## Search over biaxial strain in the (001) plane for a given volume per atom of Hg7Te5SeS (Cm)

Using LAMMPS with Stillinger-Weber, a series of runs is made to locate the biaxial strain in the (001) plane at which the volume per atom of Hg7Te5SeS (Cm) matches 31.265 Å³ to within 0.040 Å³. Calculations can be run only at the following settings: -0.75, 0, +0.75 and +1.5 %.

Run one is made at 0 % and gives 31.489 Å³. The value so far is too high. Since stretching a crystal usually gives it more volume, the next setting lies on the side this indicates, and -0.75 % gives 31.250 Å³.

The target is reached to within tolerance, and the search ends. By interpolation between the calculated points, the value would equal 31.265 Å³ at roughly -0.703 %.